Surface energy across films that contain chromium: search for a target value

Sought here is a crystal among 13 films that contain chromium with a surface energy of 0.51 J/m², within 0.10 J/m². Values come from PBEsol in VASP, one candidate at a time. The mean nearest-neighbour distance of each candidate is known from earlier calculations, as listed below.

```
candidate	crystal structure	film	mean nearest-neighbour distance (Å)
MnCrTe2(11-20)	P-3m1	4.1 Å	2.675
Ti2CrN3(001)	Immm	8.8 Å	2.015
CrAgTe2(11-20)	P-3m1	4.2 Å	2.684
CrCuSe2(11-20)	R3m	7.4 Å	2.365
NbCrC(100)	P4/nmm	6.2 Å	1.998
NaCrS2(11-20)	R-3m	5.3 Å	2.387
CrMoSi2(001)	P2_1	14.1 Å	2.379
Cr2SbAs(100)	Pmn2_1	7.3 Å	2.494
CrAgTeSe(11-20)	R3m	6.5 Å	2.440
CrFe4(100)	C2/m	17.2 Å	2.377
BaCr2As2(101)	I4/mmm	11.5 Å	2.575
CrSe(11-20)	NiAs type	5.5 Å	2.478
TiCrN2(110)	P4/mmm	4.2 Å	1.972
```

Earlier results for films that contain chromium show that those with a larger mean nearest-neighbour distance mostly have a lower surface energy. This guides the choice.

First up: CrFe4(100), with a surface energy of 3.00 J/m². Above target, so the search moves to a larger mean nearest-neighbour distance: CrAgTe2(11-20) at 2.684 Å gives 0.35 J/m². Drawing a straight line through the last two points suggests a mean nearest-neighbour distance of roughly 2.665 Å, so MnCrTe2(11-20) (2.675 Å) is next. It gives 0.49 J/m². The search ends here, after three runs: this crystal meets the target, 0.51 J/m².